At what share of Ag replaced by Al does TaCo2Ag (P4/mmm) have a lattice parameter a of 4.018 Å, within 0.010 Å? Calculations with PET-OMat-S in UPET answer this. The data cover the settings 0, 25, 50, 75 and 100 % and no others.

Starting at 25 % yields 4.078 Å. This is too high. A single run does not show which way to go, so a second run is made at 75 %. It gives 4.230 Å. A straight line through the last two runs reaches the target at about 5 %. The nearest available setting is 0 %, which gives 4.015 Å. That result meets the target of 4.018 Å within the tolerance, so no further runs are needed.